### Adjustment of biaxial strain in the (0001) plane to meet a volume per atom specification for ZnAl3GaCdO8 (R3m)

This memo reports a search for the biaxial strain in the (0001) plane at which ZnAl3GaCdO8 (R3m) has a volume per atom of 10.32 Å³, to within 0.02 Å³. All runs use PBEsol in the unnamed code. Only the following settings can be checked: -1.5, -0.75, 0, +0.75 and +1.5 %.

A first calculation at 0 % returns 10.23 Å³.

The value so far is too low. Since stretching a crystal usually gives it more volume, the next run moves to +0.75 %, which gives 10.33 Å³.

This lies within tolerance of the target of 10.32 Å³, and the search ends after two runs.

Between the runs, interpolation puts exactly 10.32 Å³ at about +0.675 %.